Search among crystals that contain boron for a target elastic constant C44

Among 12 crystals that contain boron, one with an elastic constant C44 of 231 GPa is sought. The tolerance is 7 GPa. Candidates are calculated one after another with PET-OMAD-S in UPET. The table shows the formation energy for each candidate. These values were obtained in earlier calculations.

| candidate | formation energy (eV/atom) |
|---|---|
| In2BSb3 (I-4m2) | 0.2647 |
| GaIn2BAs4 (I-4) | -0.0996 |
| Ga3InB2Sb6 (P3m1) | 0.2195 |
| VB2 (P6/mmm) | -0.7964 |
| YB2 (P6/mmm) | -0.6294 |
| Ta2Nb2BC (P-3m1) | -0.4720 |
| WB (I4_1/amd) | -0.4096 |
| SrScB4C4 (P4/m) | -0.3116 |
| HfTiB2 (R-3m) | -0.3618 |
| Mg3ScB8 (P6/mmm) | -0.3163 |
| Al5B2As7 (R3m) | -0.1383 |
| AlBSbP (R3m) | -0.0886 |

Within crystals that contain boron, the elastic constant C44 is mostly lower where the formation energy is higher. This rule from earlier results directs the search. The search starts with GaIn2BAs4. The result is 47 GPa. This result is too low. A crystal with a lower formation energy is therefore next. This is VB2, with a formation energy of -0.7964 eV/atom. It gives 235 GPa. The result matches the target of 231 GPa within the tolerance. The search ends with this crystal.